## Finding the share of Se replaced by S that gives Pd2TeSe3 (single layer) a chosen lattice parameter b

For Pd2TeSe3 (single layer), the lattice parameter b depends on the share of Se replaced by S. The search seeks a lattice parameter b of 5.890 Å, within 0.010 Å. The calculations use GPAW with PBE. Runs can be made at 0, 33.3, 66.7 and 100 % only.

The first run is made at 33.3 %. The result is 5.920 Å. This exceeds the target. A second run is needed to find the direction. At 66.7 %, the value is 5.862 Å. Neither 33.3 % nor 66.7 % gives a result within the tolerance, although the target of 5.890 Å lies between them. They are neighbouring settings. The closer value, 5.862 Å, belongs to 66.7 %. A straight line between the two results reaches the target at about 51 %.